Among 10 crystals that contain sulfur, we seek a crystal whose band gap equals 3.163 eV to within 0.060 eV. Candidates are calculated one after the other with r2SCAN, using the unnamed code.

Values of the mean nearest-neighbour distance are available for every candidate from prior calculations. They are given in the table.

| candidate | structure | mean nearest-neighbour distance (Å) |
|---|---|---|
| Ga2CuAuS4 | I-4 | 2.32 |
| CrAgS2 | R3m | 2.41 |
| Li2PdS2 | Immm | 2.37 |
| LuAuSeS | I4_1md | 2.70 |
| Cu3AsSe3S | R3m | 2.32 |
| Li3PS4 | Pmn2_1 | 2.18 |
| BaMo6S8 | R-3 | 2.46 |
| BeAu2SnS4 | I-4 | 2.26 |
| AgGaS2 | I-42d | 2.35 |
| TaNb3S8 | Cmmm | 2.42 |

In earlier results for crystals that contain sulfur, the mean nearest-neighbour distance and the band gap mostly move in opposite directions, a larger mean nearest-neighbour distance corresponding to a smaller band gap. This trend directs the search.

For LuAuSeS, the first candidate, the calculation gives 0.000 eV. Too low a result calls for a smaller mean nearest-neighbour distance. The candidate BeAu2SnS4, at 2.26 Å, gives 0.336 eV. This is too low, so a crystal with a smaller mean nearest-neighbour distance is taken next: Li3PS4, with a mean nearest-neighbour distance of 2.18 Å. It gives 3.167 eV. Since this crystal matches the target of 3.163 eV, the search concludes with it.